Calculations with PBE in the unnamed code are used to find the biaxial strain in the (0001) plane at which Sb (R-3m) attains a density of 6.237 g/cm³, to within 0.010 g/cm³. Calculations are available only at the settings -2, -1, 0, +1 and +2 %.

The first run, at -2 %, gives 6.432 g/cm³.

It is known that stretching a crystal usually lowers its density. As the result so far is too high, the search moves to -1 %, where the value is 6.392 g/cm³.

By a linear estimate through the last two points, the target lies at about +2.9 %. The next run therefore uses +2 % and gives 6.231 g/cm³.

This satisfies the tolerance, which concludes the search.